## Target maximum zone-centre phonon frequency without LO shift among crystals of space group P3m1

Which of 10 crystals of space group P3m1 has a maximum zone-centre phonon frequency without LO shift of 268 cm⁻¹, within 30 cm⁻¹? Candidates were calculated one at a time with PBE in GPAW 26.7.0.

Known values of the mean atomic mass for the candidates were as follows:

| candidate | mean atomic mass (u) |
|---|---|
| Ge2SnTe2Se | 100 |
| AlGaBi2 | 129 |
| GaAlSb2 | 85 |
| TiSi3C4 | 23 |
| SiSnC2 | 43 |
| Ga3InSb2As2 | 90 |
| HgCdSe2 | 118 |
| Zn2HgTeSe2 | 103 |
| NbMoCN | 54 |
| CdHg2Te2S | 133 |

Among crystals of space group P3m1, earlier results had shown that the maximum zone-centre phonon frequency without LO shift was mostly lower where the mean atomic mass was higher. The candidates were picked with this in mind.

The first candidate was Zn2HgTeSe2, with a maximum zone-centre phonon frequency without LO shift of 212 cm⁻¹.

The result was too low. Next came Ge2SnTe2Se, with a lower mean atomic mass of 100 u, which gave 172 cm⁻¹.

Against the rule of thumb, Ge2SnTe2Se took the result further from the target. The mean atomic mass was clearly not the only factor, and the search continued. Since the value fell short of the target, GaAlSb2, with its lower mean atomic mass of 85 u, was taken next, giving 306 cm⁻¹.

A linear estimate from the last two results pointed to a mean atomic mass of about 89 u. The nearest remaining candidate was Ga3InSb2As2 (90 u), which gave 239 cm⁻¹.

This was the crystal that was sought, and the search stopped after four runs.